Using PBEsol in VASP, we calculate the basal-plane lattice thermal conductivity at 300 K of GaN (wurtzite) at several settings of the biaxial strain in the (0001) plane, looking for the one that gives 154 W/(m K) within 3 W/(m K). Runs are available at 0, +0.8, +1.6 and +2.4 % and at no other settings.

A first calculation at 0 % yields 217 W/(m K). The value from the first run, made at the end of the range, is too high. The remaining settings all lie on one side, so +1.6 % comes next. It yields 174 W/(m K). A linear estimate from the last two runs points to about +2.34 %. The nearest setting available is +2.4 %, and there the result is 152 W/(m K). That is within the tolerance, and no further runs are needed.

The runs described so far are summarised below, in the order in which they were done.

| strain (%) | basal-plane lattice thermal conductivity at 300 K (W/(m K)) |
|---|---|
| 0 | 217 |
| 1.6 | 174 |
| 2.4 | 152 |